The strain along [001] under uniaxial stress at which the uniaxial stress of Pb2TeS (C2/m) reaches 1.189 GPa, within 0.200 GPa, is sought here by calculations with PBEsol in VASP. The settings considered here are restricted to -3, -1.5, +1.5 and +3 %.

The first run, at -3 %, yields -1.568 GPa.

It is known that more stretching needs more tensile stress. With the current value too low, the calculation was therefore repeated at -1.5 %, which yielded -0.795 GPa.

From a straight line through the two most recent results, the target is expected at about +2.3 %. The run is made at +3 %, the nearest available setting, and gives 1.640 GPa.

A straight line through the last two runs reaches the target at about +2.2 %. The nearest available setting, +1.5 %, gives 0.813 GPa.

None of the available settings reproduces 1.189 GPa within the tolerance. It lies between the values for the adjacent settings +1.5 % and +3 %, of which +1.5 % is the closer, with 0.813 GPa. A straight line through both results reaches the target at approximately +2.2 %.